### Finding the biaxial strain in the (110) plane that gives Rb2HgO2 (I4/mmm) the wanted minimum optical phonon frequency

The goal is to find the biaxial strain in the (110) plane at which the minimum optical phonon frequency for Rb2HgO2 (I4/mmm) comes to 53 cm⁻¹, within 1 cm⁻¹. I ran PBEsol calculations in VASP 6.6.1 at several settings. The calculations can only be done at -3, -2, -1 and 0 %. Any answer has to come from that set.

The first run, at 0 %, gives 61 cm⁻¹. That first value was too high, and because it came from the setting at the edge of the range, there's just one direction left to try. -1 % came next and gave 58 cm⁻¹. Drawing a straight line through the last two results puts the target at roughly -2.7 %. The closest available setting, -3 %, gives 47 cm⁻¹. From the last two runs, a linear estimate gives about -1.9 %. The next run is at -2 %, the closest setting available, and it gives 53 cm⁻¹. This one is inside the tolerance, which ends the search.